Among 11 crystals of space group Cmmm that contain oxygen, the one sought has a density of 7.106 g/cm³, allowing 0.300 g/cm³. Its density is obtained candidate by candidate with PBE in VASP 6.6.1.

For every candidate the mean atomic mass is already available:

| candidate | mean atomic mass (u) |
|---|---|
| CaAl4O | 27.3 |
| Si3SnO8 | 27.6 |
| Ta2SiOF2 | 74.0 |
| Mg2O | 21.5 |
| MgO | 20.2 |
| LaHfO | 111.1 |
| NaTaO | 73.3 |
| MgSnO4 | 34.5 |
| Zn3CdO | 64.9 |
| Li3ZrO | 25.6 |
| HfTi3O8 | 37.5 |

Earlier results for crystals of space group Cmmm that contain oxygen show that those with a higher mean atomic mass mostly have a higher density. This guides the choice among the candidates.

CaAl4O comes first. Its density is 2.527 g/cm³.

Since the result falls short of the target, NaTaO follows, its mean atomic mass being higher at 73.3 u. The result is 8.368 g/cm³.

On a straight line through the previous two results, the target falls at a mean atomic mass of about 63.4 u. Next is Zn3CdO (64.9 u), giving 5.836 g/cm³.

Results so far, together with the search rule, put the mean atomic mass of the sought crystal between 64.9 u and 73.3 u. Among the untried candidates, none lies in this range, so the search stops here after three runs. The closest value, 8.368 g/cm³, was that of NaTaO.